Tuning the minimum direct gap of Al2GaN3 (I-4m2) by biaxial strain in the (001) plane

Calculations with PBEsol, carried out in VASP, are used to find the biaxial strain in the (001) plane at which Al2GaN3 (I-4m2) has a minimum direct gap of 3.24 eV, to within 0.01 eV. At settings other than -3, -2, -1 and 0 %, no runs could be done.

A first run is made at 0 %. It gives 3.16 eV. The first run was made at one end of the available range of settings, and its value was too low. Only settings on one side therefore remain, and the next run, at -1 %, gives 3.20 eV.

By a linear estimate based on the last two runs, the target lies at about -2.0 %. The next run is therefore at -2 %, with the result 3.24 eV. The result therefore agrees with the target of 3.24 eV within the tolerance, and no further run is needed.